Sought: which of 10 crystals that contain barium has a shear modulus of 27.63 GPa, within 3.00 GPa. The shear modulus is calculated with PBEsol in the unnamed plane-wave code, one candidate at a time.

The candidates and their formation energy, taken from earlier calculations:

| candidate | formation energy (eV/atom) |
|---|---|
| BaHfAs2 (R-3m) | -1.08 |
| Ba3MgO (Pm-3m) | -1.06 |
| Ba2HfSe4 (I4/mmm) | -1.76 |
| Ba2Na3SrP3 (Amm2) | -0.81 |
| Ba2LaTaO6 (C2/m) | -3.17 |
| Ba3Ti2SnO9 (P-3m1) | -2.92 |
| Ba3In2O5F2 (I4/mmm) | -2.56 |
| Ba3HfTi2O9 (P-3m1) | -3.29 |
| Ba2ScSbO6 (P4/mmm) | -2.70 |
| BaSr3CaO5 (Cm) | -2.77 |

Among crystals that contain barium, a higher formation energy has mostly gone with a lower shear modulus in earlier results. The choice is guided by this.

The search starts with Ba3Ti2SnO9, for which a shear modulus of 107.65 GPa is obtained. To bring the result down, Ba2Na3SrP3 is calculated next, with a higher formation energy of -0.81 eV/atom. It gives 25.86 GPa. The target of 27.63 GPa is met by this crystal. The search is complete after two runs.